### Finding the pressure that gives LaAgSb2 (P4/nmm) a target mean nearest-neighbour distance

The goal is a mean nearest-neighbour distance of 2.939 Å, within 0.003 Å, for LaAgSb2 (P4/nmm), and the setting we vary is the pressure. All runs use PBEsol in VASP. Runs are only possible at the following settings: 0, 2, 4 and 8 GPa.

A first run at 4 GPa comes out at 2.967 Å.

Our current value is too high. Physics points the way here: pressure usually brings the atoms closer together. Following that, we moved to 8 GPa and obtained 2.938 Å.

This meets the tolerance, and the search is finished.